8 crystals of space group Fd-3m. Looking for a Grüneisen parameter of 1.417 (within 0.040). One calculation per candidate, r2SCAN in VASP. Below is the bulk modulus for every candidate, taken from earlier calculations.

```
candidate  bulk modulus (GPa)
ZrS2                    44.45
TaW                    259.51
HfS2                    49.41
VW                     257.81
NbW                    245.82
Nb                     178.03
SnS2                    45.51
TiS2                    53.66
```

We pick using a trend seen before in crystals of space group Fd-3m. Those with a higher bulk modulus mostly have a larger Grüneisen parameter. The trend is not assumed beyond crystals of space group Fd-3m. Run 1 is ZrS2. Its Grüneisen parameter comes out at 0.845. Under target, so higher bulk modulus next. Candidate NbW, bulk modulus 245.82 GPa. Result: 1.706. From the last two results, a straight line points to a bulk modulus of about 178.23 GPa. Ran Nb (178.03 GPa): 1.524. Over target, so lower bulk modulus next. Candidate TiS2, bulk modulus 53.66 GPa. Result: 1.389. So this crystal meets the target of 1.417. Search finished after four runs.